This section follows a search for the pressure that gives HfTi4N5 (Immm) a mean nearest-neighbour distance of 2.1230 Å, within 0.0020 Å, the mean nearest-neighbour distance being calculated with PBE in VASP. The calculations, however, can be carried out only at the settings 0, 4, 8, 12 and 16 GPa, and the answer must therefore be sought among these values.

The search opens with a run at 0 GPa, which gives 2.1328 Å.

It is known that pressure usually brings the atoms closer together. With the current value too high, this fixes the side on which the search must continue, and the run with 4 GPa returned 2.1227 Å.

The value is within the tolerance, so the search stops at this point.